# Crystals of three elements with a given band gap

Target: a band gap of 2.324 eV (within 0.100 eV) among 10 crystals of three elements. Candidates are calculated one at a time with r2SCAN using GPAW 26.7.0.

Earlier calculations provide the formation energy for all candidates, as shown here.

```
candidate  structure  formation energy (eV/atom)
Na2HgSn        F-43m                      -0.257
CdHg5Te6        P31m                      -0.276
VCu3Se4        P-43m                      -0.578
TaNO            C2/m                      -2.130
K3SiBr7       P4/mbm                      -1.489
CsNaI2         P-3m1                      -1.711
Al2SbP         P-4m2                      -0.440
Ga2HgTe4         I-4                      -0.389
CaZn3O4        I-42m                      -1.945
IrW3O8          Immm                      -1.749
```

Among crystals of three elements, a higher formation energy has mostly gone with a smaller band gap in earlier results. The choice of the next candidate relies on this, within crystals of three elements only.

CdHg5Te6 comes first and gives 0.000 eV. This is too low, so a crystal with a lower formation energy is next: CsNaI2, with -1.711 eV/atom. It gives 4.159 eV. This is too high, so a crystal with a higher formation energy is next: VCu3Se4, with -0.578 eV/atom. It gives 0.991 eV. The next candidate, K3SiBr7, has a lower formation energy of -1.489 eV/atom and gives 2.282 eV. This crystal is the one that was looked for. No further candidates are checked.